Adjusting shear strain between [11-20] and [1-100] to reach a target band gap for Ga2AsP (P3m1)

HSE06@PBE calculations in GPAW are used to find the shear strain between [11-20] and [1-100] at which Ga2AsP (P3m1) has a band gap of 1.402 eV, to within 0.010 eV. All geometries come from a prior relaxation with PBEsol. Calculations can be done at 0, +1.5, +3 and +4.5 % only.

Starting at 0 %, the result is 1.623 eV. The first run used a setting at one end of the available range, and its value came out too high. Only settings on one side remain, so the next run uses +3 %. It gives 1.494 eV. From a linear estimate, the target lies at about +5.1 %. Running the nearest setting, +4.5 %: 1.405 eV. That lies close enough to the target of 1.402 eV, and the search stops here after three runs.